Matching a target formation energy within crystals of space group Cmmm

I look for a formation energy of -0.77 eV/atom, within 0.10 eV/atom, among 10 crystals of space group Cmmm. Each candidate is calculated separately with r2SCAN in VASP.

The mean nearest-neighbour distance of every candidate is already known from earlier calculations. I list them here.

| candidate | mean nearest-neighbour distance (Å) |
|---|---|
| VCoO4 | 1.87 |
| KLiTa2O6 | 2.12 |
| Ca3ZrSn2O9 | 2.14 |
| BaCaZr2O6 | 2.21 |
| Al6Ni2CuPt3 | 2.58 |
| CsAsBr4 | 2.79 |
| TiNbAl6 | 2.70 |
| In3Ni2Ag | 2.66 |
| Ta2NbW3 | 2.78 |
| NbW3Si8 | 2.62 |

Among crystals of space group Cmmm, a larger mean nearest-neighbour distance has mostly gone with a higher formation energy in earlier results. This guides my choice.

KLiTa2O6 comes first. It gives -2.88 eV/atom. Too low a result was obtained, and the next candidate, NbW3Si8, was picked for its larger mean nearest-neighbour distance of 2.62 Å. Its result is -0.34 eV/atom. A linear estimate gives a mean nearest-neighbour distance of about 2.54 Å. Among the remaining candidates, Al6Ni2CuPt3 is closest with 2.58 Å. It gives -0.78 eV/atom. That matches -0.77 eV/atom, so the search ends here.